At which pressure does the minimum direct gap of LiBr (rock salt) come to 5.682 eV, within 0.050 eV? I answered this with calculations using PBEsol in VASP. Only 0, 5, 10, 15 and 20 GPa can be used as settings.

The first run, at 0 GPa, gives 4.998 eV. The value from the first run, taken at an end of the range, was too low. The settings left to try all lie on the same side of it. Of these, 5 GPa is next, with a result of 5.677 eV. That is close enough to the target of 5.682 eV, and no further runs were needed.